## The net spin moment per atom of crystals of space group Pnnm compared with a target value

Sought: a crystal among 10 crystals of space group Pnnm whose net spin moment per atom is 0.268 μB, within 0.050 μB. The net spin moment per atom is obtained with PBEsol in VASP 6.6.1, for one candidate at a time.

The density of states near the Fermi level of each candidate, known from earlier calculations, is listed in the following table.

```
candidate,DOS within 0.2 eV of the Fermi level (states/eV per atom)
CrGeTe2,0.3
MnCrP2,0.6
MnO2,0.2
FeHSe2,0.5
CoS2,0.5
MnCrSb2,0.6
MnCrBi2,0.6
CrSb2,0.6
VS2,0.5
MnCrAs2,0.6
```

Among crystals of space group Pnnm, a higher density of states near the Fermi level has mostly been found together with a larger net spin moment per atom in earlier results, and the selection was guided accordingly.

First, CrSb2 is calculated, giving a net spin moment per atom of 0.667 μB. Since the value is too high, a candidate with a lower density of states near the Fermi level is chosen. CoS2 (0.5 states/eV per atom) gives 0.303 μB. The target of 0.268 μB is matched within the tolerance by this crystal, and the search was closed after two runs.